For NiPtTe2 (P-3m1) I look for the thickness of a film with (10-10) faces at which the density of states near the Fermi level comes to 0.652 states/eV per atom, within 0.008 states/eV per atom, using PBE calculations in VASP 6.6.1. I can only run the calculation at 3.6, 7.2, 10.8 and 14.5 Å, so I will restrict the search to these settings.

At 7.2 Å I obtain 0.578 states/eV per atom. So far the result is too low, but one point alone does not show the direction. At 3.6 Å I obtain 0.490 states/eV per atom. The last step went the wrong way, so I try 10.8 Å, on the other side. It gives 0.625 states/eV per atom. That moved in the right direction, though not far enough. The next run is at 14.5 Å, further on, and gives 0.654 states/eV per atom. That is within the tolerance, so I stop here.